Which of 11 crystals that contain selenium has a band gap of 0.992 eV, within 0.200 eV? The band gap is calculated with GLLB-SC in GPAW, one candidate at a time. The crystal structures were relaxed beforehand with PBE.

Known for all candidates is the mean atomic mass, listed here:

```
candidate	structure	mean atomic mass (u)
Mg3Se2S	Imm2	43.8
ZnPbTeSe	R3m	119.8
SnSe2	P6_222	92.2
Pb6Se5S	C2/m	139.2
Cd2SeS	R3m	84.0
Cd2SeS	P-4m2	84.0
FeTeSe	Pmn2_1	87.5
MgSeO4	Cmcm	27.9
HgPtSe2	C2/m	138.4
SrMgTeSe	R3m	79.6
CaSeO3	Pnma	33.4
```

Earlier results for crystals that contain selenium link mean atomic mass and band gap: where the mean atomic mass is higher, the band gap is mostly smaller. This rule guides the search.

The search starts with ZnPbTeSe, which gives 1.885 eV. That is too high, so a crystal with a higher mean atomic mass comes next: HgPtSe2, with 138.4 u. It gives 2.066 eV. Contrary to the rule of thumb, HgPtSe2 lands further from the target. Mean atomic mass alone does not decide the outcome, and the search continues. Since the value is too high, Pb6Se5S follows, with its higher mean atomic mass of 139.2 u. The result is 1.122 eV. It is therefore the crystal that was sought, and no further candidates need checking.